The question is which share of Pt replaced by Au brings the density of states near the Fermi level of Pt (fcc) to 1.491 states/eV per atom, within 0.060 states/eV per atom. Runs with PBEsol in VASP are used to find it. The search is restricted to 0, 25, 75 and 100 %, since runs are possible at these settings alone.

At 25 %, the result is 1.060 states/eV per atom. The result lies below the target. To find the direction, a second run follows at 100 %, giving 0.321 states/eV per atom. The last step went the wrong way. The next run is at 0 %, on the other side. It gives 1.494 states/eV per atom. This result lies within the tolerance, so the search ends here. Between the runs, the value 1.491 states/eV per atom is crossed at about 0.2 %, according to interpolation.